Which biaxial strain in the (110) plane gives Li (fcc) the product of resistivity and mean free path I wanted

To find the biaxial strain in the (110) plane that brings the product of resistivity and mean free path of Li (fcc) to 10.086 ×10⁻¹⁶ Ω m² (within 0.020 ×10⁻¹⁶ Ω m²), I ran a series of r2SCAN calculations in the unnamed code. The only settings I can do runs at are 0, +1.2, +2.4 and +3.6 %.

First I tried 0 %. That gives 9.645 ×10⁻¹⁶ Ω m². A run at one limit of the range gave a value that is too low. The search can only move inward from there. Next comes +1.2 %, with a result of 9.728 ×10⁻¹⁶ Ω m². The change was in the right direction, just too small, so the next run was at +2.4 %, which gives 9.901 ×10⁻¹⁶ Ω m². Fitting a straight line to the last two points puts the target near +3.7 %, so I ran the closest available setting, +3.6 %, and got 10.082 ×10⁻¹⁶ Ω m². That meets the target within the tolerance, after four runs.